# Finding the strain along [0001] under uniaxial stress at which GaIn3P4 (R3m) reaches a target volume per atom

The question is at what strain along [0001] under uniaxial stress the volume per atom of GaIn3P4 (R3m) equals 25.04 Å³, give or take 0.02 Å³. Each run is a PBE calculation in VASP 6.6.1. The available settings are -1, 0, +1 and +2 %, and no others.

The search begins at −1 %, with a result of 24.91 Å³. We are too low at the moment. Since stretching a crystal usually gives it more volume, +1 % is the sensible next step. It comes out at 25.19 Å³.

A linear estimate from the last two points puts the target near −0.1 %. We run the closest available setting, 0 %, and get 25.05 Å³. With 25.05 Å³ at 0 %, the target is met after three runs.

All runs described above, in the order they were made:

```
strain (%),volume per atom (Å³)
-1,24.91
1,25.19
0,25.05
```